## Search among crystals of space group Cm for a crystal with a given band gap

Among 10 crystals of space group Cm, a crystal with a band gap of 1.956 eV, within 0.080 eV, was sought. Candidates were calculated one after another using PBE in GPAW. Values of formation energy for each candidate, taken from earlier calculations, were as follows.

| candidate | formation energy (eV/atom) |
|---|---|
| Al2WSnO8 | −2.26 |
| Si3GeC4 | 0.44 |
| Al2InBi2As | −0.08 |
| Si2Sn2SO7 | −1.69 |
| Si5Ge4SnC2 | 0.25 |
| TaSi4C5 | −0.07 |
| Al12SbAs8P3 | −0.48 |
| Al3InO6 | −2.46 |
| Ta4Nb4P3C5 | −0.32 |
| Ge2SnS3 | −0.30 |

The choice was guided by earlier results for crystals of space group Cm: in most of them, a higher formation energy came with a smaller band gap.

For the first candidate, Ta4Nb4P3C5, the calculated band gap was 0.000 eV. The result was below the target, so the next candidate had a lower formation energy. This was Al3InO6 (−2.46 eV/atom), which gave 2.543 eV. A straight line through the last two results put the target at a formation energy of about −1.97 eV/atom. Of the remaining candidates, Si2Sn2SO7 came nearest, with −1.69 eV/atom, and it gave 0.843 eV. A straight line through the last two results gave about −2.19 eV/atom for the formation energy at the target. The candidate left closest to this was Al2WSnO8, at −2.26 eV/atom, and it gave 1.987 eV. The candidate Al2WSnO8 gave 1.987 eV, which met the target, and the search stopped after four runs.